# Selecting among crystals that contain indium by formation energy

We seek, among 15 crystals that contain indium, a crystal whose formation energy is 0.2455 eV/atom, to within 0.0400 eV/atom. Candidates are calculated one after another with WC in GPAW.

Earlier calculations give the mean nearest-neighbour distance of every candidate. These values are collected in the following table.

| candidate | mean nearest-neighbour distance (Å) |
|---|---|
| Sc2GaInN4 (P-42m) | 2.04 |
| LiIn2Rh (Heusler) | 2.79 |
| In2Ge (antifluorite) | 2.93 |
| In2CuAgS4 (I-4) | 2.37 |
| InAgSe2 (P-4m2) | 2.60 |
| AlInAs2 (P4/mmm) | 2.73 |
| Zr2TiIn (P4/mmm) | 3.01 |
| In2Si (antifluorite) | 2.88 |
| In2AgAsSe2 (I-4m2) | 2.61 |
| InAuSn2 (P-6m2) | 2.89 |
| InSb (zinc blende) | 2.81 |
| In4AsP3 (Amm2) | 2.55 |
| Al2GaInN4 (P-42m) | 1.95 |
| GaInO3 (P6_3/mmc) | 2.01 |
| LiInS (P4/mmm) | 2.52 |

In earlier results for crystals that contain indium, the mean nearest-neighbour distance and the formation energy mostly rise together, so a larger mean nearest-neighbour distance points to a higher formation energy. This rule informs the choice.

The search starts with In2CuAgS4. The result is -0.4726 eV/atom.

The value lies below the target. A larger mean nearest-neighbour distance is called for, and In2Si, at 2.88 Å, gives 0.2245 eV/atom.

The result falls within the tolerance around the target. This crystal is therefore the one looked for, found after two runs.